Question: what pressure gives MgZnO2 (P3m1) an electronic permittivity of 3.67, within 0.01? Runs at several settings with PBE in VASP answer it. The calculations are limited to 0, 5, 10 and 15 GPa, and no other settings are possible.

The first run, at 0 GPa, gives 3.76. First run: extreme setting, value too high. Only the settings on one side remain, so 10 GPa comes next. Result: 3.66. Since this lies within the tolerance, the setting is accepted and the search ends.